Target: an elastic constant C33 of 237.64 GPa, within 20.00 GPa. Candidates: 10 crystals that contain gallium. Each is calculated with PET-MAD-S 1.6 in UPET, one at a time. The table below lists the formation energy of each candidate from earlier calculations.

| candidate | formation energy (eV/atom) |
|---|---|
| AlGa4BN6 (P3m1) | -0.7548 |
| Al2GaIn2N5 (R3m) | -0.7272 |
| Al2GaSbAs2 (I-4m2) | -0.4106 |
| AlGa4As5 (I-4m2) | -0.4781 |
| GaIn4As3N2 (R3m) | -0.1171 |
| AlGaCu2Te4 (I-4) | -0.3969 |
| Al4GaP5 (I-4) | -0.6929 |
| Ga6SbAs3N2 (P3m1) | -0.1092 |
| Al2Ga3InP3N3 (P31m) | -0.5447 |
| Al2Ga5N7 (R-3m) | -0.5641 |

Among crystals that contain gallium, earlier results link a higher formation energy to a lower elastic constant C33 in most cases. We use this to choose. We start with Al2GaSbAs2, which gives 93.91 GPa. The result falls short of the target. We move to Al2Ga3InP3N3, with a lower formation energy of -0.5447 eV/atom, and get 244.93 GPa. This crystal matches the target. No further candidates are needed.